# The strain along the line at right angles to a shortest lattice vector under uniaxial stress needed for a set minimum direct gap of GaTe (single layer)

Which strain along the line at right angles to a shortest lattice vector under uniaxial stress brings the minimum direct gap of GaTe (single layer) to 1.40 eV within 0.02 eV? PW91 runs in Quantum ESPRESSO decide it. Before these runs, each structure was relaxed with PBE. Runs are possible only at 0, +1.5, +3 and +6 %.

Start at +1.5 %, giving 1.53 eV.
Too high. A second run at 0 % shows which way to go. It gives 1.65 eV.
A straight line through the last two results points to about +3.1 %. +3 % is the nearest setting and gives 1.41 eV.
The target of 1.40 eV is met within tolerance, so the search stops here.